### Control of the minimum direct gap of Bi5SbTe9 (single layer) by the biaxial strain in its plane

For Bi5SbTe9 (single layer), we search for the biaxial strain in its plane that gives a minimum direct gap of 1.495 eV, within 0.004 eV, using HSEsol as implemented in VASP. A relaxation with PBEsol provides the crystal structures used here. We compute this quantity only at -1, -0.5, 0, +0.5 and +1 %.

The first run, at 0 %, gives 1.546 eV.

This lies above the target, and one point cannot show how the value changes, so a second run follows at −0.5 %. It gives 1.564 eV.

A linear estimate from the last two runs puts the target near +1.42 %, so we run at +1 %, the closest available setting, and obtain 1.497 eV.

This result lies within the tolerance, and the search ends.